We screen 12 crystals that contain copper for an electron mean free path at 300 K of 13.27 nm, within 0.90 nm, calculating one candidate after another with PBEsol in the unnamed code.

The Drude plasma energy of each candidate is known from earlier calculations:

| candidate | Drude plasma energy (eV) |
|---|---|
| Al4CuIr (I422) | 5.68 |
| CuPt2 (CdI2 type) | 7.52 |
| Cu4AgSn (F-43m) | 6.71 |
| CuAg2 (I4/mmm) | 8.65 |
| CaCu2Ge2 (I4/mmm) | 6.04 |
| SrCuAgGe2 (I-4m2) | 5.69 |
| CuPt (R-3m) | 7.08 |
| HfInCu2 (Heusler) | 5.49 |
| TiCu2Mo (Pmmm) | 6.20 |
| Hf2Cu (I4/mmm) | 3.71 |
| LaCu5 (P6/mmm) | 4.94 |
| NiCu2Pt (P4/mmm) | 6.03 |

For crystals that contain copper, earlier results show Drude plasma energies and electron mean free paths at 300 K rising together in most cases, and the choice of candidates follows this.

The electron mean free path at 300 K of HfInCu2, the first candidate, comes out as 9.81 nm.

The result is too low. Next is NiCu2Pt, whose Drude plasma energy is higher (6.03 eV), giving 12.95 nm.

With the target of 13.27 nm met within tolerance, this crystal ends the search. In total, two runs were made.